**Selecting from crystals that contain potassium by volume per atom**

We look for a crystal among 11 crystals that contain potassium with a volume per atom of 17.717 Å³, to within 1.000 Å³. Each candidate is calculated separately, using LAK in VASP.

For every candidate, the mean atomic mass is known beforehand and given below.

```
candidate         structure  mean atomic mass (u)
K2TaNbO6              Fm-3m                    45
K4I3Cl                Pm-3m                    72
KHgCl3     cubic perovskite                    69
K2ZnH4               I4/mmm                    21
KTeCN                  Pbcm                    48
RbK2SbCl6             Fm-3m                    50
KScTi2O6               Amm2                    28
KMgAs                P4/nmm                    46
K2ICl                P4/mmm                    60
KO                    P-62m                    28
CsKSiF6               F-43m                    35
```

In earlier results for crystals that contain potassium, the volume per atom has mostly been larger where the mean atomic mass is higher, so the mean atomic mass serves as a guide for picking candidates. Our first calculation, for KTeCN, gives a volume per atom of 26.033 Å³. Too high, so we choose a lower mean atomic mass. The next candidate is CsKSiF6 (35 u), which gives 17.059 Å³. Since this matches 17.717 Å³ within the tolerance, the search ends with this crystal.